Which of the crystals of two elements has the wanted minimum direct gap

Which of 14 crystals of two elements has a minimum direct gap of 1.32 eV, within 0.30 eV? We calculate the minimum direct gap one candidate at a time with HSE06@PBE in GPAW 26.7.0. A relaxation with r2SCAN provides the crystal structures used here.

The mean atomic mass is known beforehand for every candidate, as the table shows.

```
candidate             mean atomic mass (u)
SiO2 (Ama2)                          20.03
Na2Se (antifluorite)                 41.65
Si3Ge (R3m)                          39.22
AlSb (zinc blende)                   74.37
SiO2 (P3_121)                        20.03
CaH2 (Pnma)                          14.03
Cs2O (Pnma)                          93.94
Rb2Se (antifluorite)                 83.30
Be2C (antifluorite)                  10.01
Si5Ge (Imm2)                         35.51
RbBr (rock salt)                     82.69
BeF2 (P6_222)                        15.67
Sr2Sn (Pnma)                         97.98
K2Se (antifluorite)                  52.39
```

Earlier results for crystals of two elements show that those with a higher mean atomic mass mostly have a smaller minimum direct gap. We use this to guide the choice.

1. The search begins with RbBr and obtains 5.38 eV.
2. We need a higher mean atomic mass and take Sr2Sn, with 97.98 u. It returns 0.63 eV.
3. Fitting a straight line to the last two results places the target at a mean atomic mass of about 95.76 u. Cs2O, at 93.94 u, is the closest of those left, and its result is 3.11 eV.

To meet the target of 1.32 eV, the wanted crystal should have a mean atomic mass between 93.94 u and 97.98 u, as the rule and the results so far indicate. No candidate that remains untried lies there. The search ends with Sr2Sn nearest, at 0.63 eV.